SrGaSiH (P3m1): adjusting the biaxial strain in the (0001) plane to match a given phonon-limited hole mobility at 300 K normal to the strained plane

The task: find the biaxial strain in the (0001) plane at which SrGaSiH (P3m1) has a phonon-limited hole mobility at 300 K normal to the strained plane of 211.98 cm²/(V s), give or take 4.00 cm²/(V s). Each trial is a PBEsol calculation run in Quantum ESPRESSO. Mobilities combine HSE06 bands (VASP) with GGA electron–phonon couplings (Quantum ESPRESSO). For this exercise, a calculation can be done at -2, -1, 0, +1 and +2 %, but not in between or beyond these values.

Our first try is at 0 %, and it comes out at 202.48 cm²/(V s).

The value is below the target, but a single run does not show the direction. A second run at +1 % gives 220.99 cm²/(V s). The search ends without a match. The target of 211.98 cm²/(V s) falls between 0 % and +1 %, two neighbouring settings, and neither is close enough. The better of them is +1 %, at 220.99 cm²/(V s). A straight line between their results crosses the target at about +0.5 %.